### Biaxial strain in the (0001) plane as a control on the mean nearest-neighbour distance of Al3P2N (P3m1)

We sought the biaxial strain in the (0001) plane at which the mean nearest-neighbour distance of Al3P2N (P3m1) reached 2.111 Å to within 0.002 Å, using LDA calculations in CP2K. Only the settings -3, -1.5, 0, +1.5 and +3 % were accessible to the calculations.

At −3 %, the first result was 2.089 Å. Because stretching a crystal usually moves its atoms apart, and the value so far was too low, we moved to 0 %. It gave 2.112 Å. It was within the tolerance, so the search stopped there.